Matching a set density across crystals of space group Pm-3m that contain nitrogen

The question is which of 13 crystals of space group Pm-3m that contain nitrogen has a density of 9.638 g/cm³, within 0.300 g/cm³. The density is calculated for one candidate at a time with r2SCAN in the unnamed code.

For each candidate, the mean atomic mass is known in advance:

```
candidate  mean atomic mass (u)
Y3InN                        79
Hf3VN4                       80
La3YN4                       70
TiCr3N4                      32
HfV3N4                       48
Zr4C3N                       52
Sc3InN                       53
Er3InN                      126
Ti3CrN4                      31
InNi3N                       61
LaY3N4                       58
Hf4C3N                       96
Ti4C3N                       30
```

For crystals of space group Pm-3m that contain nitrogen, the mean atomic mass and the density tend to rise together. A higher mean atomic mass usually means a higher density. The search uses this pattern. The calculation for HfV3N4 comes first. Its density is 8.445 g/cm³. The value is too low. The search moves to a higher mean atomic mass. For InNi3N, with 61 u, the result is 8.961 g/cm³. The linear estimate from the last two results is a mean atomic mass of roughly 78 u. Y3InN, with 79 u, is the closest of those left, and its result is 5.902 g/cm³. The step to Y3InN went the wrong way. The rule of thumb does not always hold. The mean atomic mass is one factor among others. A result that is too low calls for a higher mean atomic mass. The candidate Er3InN has 126 u. It yields 9.652 g/cm³. With this result the search is complete after four runs. This crystal is the answer.